Among 14 crystals that contain calcium, the aim is to find one with a maximum zone-centre phonon frequency without LO shift of 824.21 cm⁻¹, within 70.00 cm⁻¹, calculating one candidate at a time with HSE06 in the unnamed code. For each candidate, the mean nearest-neighbour distance is already known from earlier calculations and is given in the following table.

| candidate | structure | mean nearest-neighbour distance (Å) |
|---|---|---|
| Ca3MgC4N8 | R-3m | 1.5099 |
| CaSiAs2 | I-42d | 2.4938 |
| CaSiF6 | Fm-3m | 1.7597 |
| CaCuAs | P6_3/mmc | 2.6579 |
| CaC2 | C2/m | 1.6836 |
| Ca2ZnWO6 | I4/m | 2.0194 |
| Sr2CaRuO6 | I4/m | 2.0676 |
| CaCuP | P6_3/mmc | 2.5772 |
| Ca2Ti2O5 | P4/mmm | 2.0863 |
| CaMoO4 | I4_1/a | 1.8789 |
| CaPbO3 | R-3 | 2.1700 |
| Ca2ScBiO6 | R-3 | 2.1248 |
| CaCd3O4 | Pm-3m | 2.3621 |
| Ca2SiO4 | I4/mmm | 1.9405 |

Within crystals that contain calcium, earlier results show that the maximum zone-centre phonon frequency without LO shift is mostly lower where the mean nearest-neighbour distance is larger. This tendency guides the selection.

A first calculation for CaPbO3 yields 571.86 cm⁻¹. Too low a result points to a smaller mean nearest-neighbour distance, and Sr2CaRuO6, at 2.0676 Å, is calculated next, yielding 780.13 cm⁻¹. With this result inside the tolerance, the search among crystals ends after two runs.